**Tuning the mean nearest-neighbour distance of TiReSi (P-62m) by strain along [0001] under uniaxial stress**

The question is which strain along [0001] under uniaxial stress gives TiReSi (P-62m) a mean nearest-neighbour distance of 2.525 Å, within 0.001 Å. It was answered by calculations with PBE in the unnamed code. Bear in mind that we can only look at 0, +1, +2 and +3 %, since those are the settings for which runs can be done here.

The search begins at 0 %, which gives 2.516 Å. The value so far is too low. Since stretching a crystal usually moves its atoms apart, the next setting to try is +1 %, which gives 2.519 Å. A straight line through the last two runs reaches the target at about +3.0 %. The nearest available setting is +3 %, which gives 2.525 Å. The search is finished: the result lies within the tolerance, reached in three runs.